**Protocol: setting the volume per atom of PbTe (rock salt) through the pressure**

For PbTe (rock salt), the pressure is to be found at which the volume per atom comes to 33.8 Å³ ± 0.1 Å³. Each setting is calculated with PW91 in VASP. Within this protocol, a run can be made at each of 0, 0.5, 1 and 2 GPa, and at no setting outside this list.

At 0 GPa, the starting point, the calculation gives 35.3 Å³. Because pressure lowers the volume per atom, a result that is too high tells us which side to search next. The protocol takes 1 GPa and obtains 34.5 Å³. A linear estimate from the last two points puts the target near 1.88 GPa, so the run is made at 2 GPa, the closest setting available, and gives 33.8 Å³. The deviation from the target is now within the tolerance. The search therefore ends after three runs.

All runs of this procedure are summarised in the following table, in chronological order.

```
pressure (GPa)  volume per atom (Å³)
0                               35.3
1                               34.5
2                               33.8
```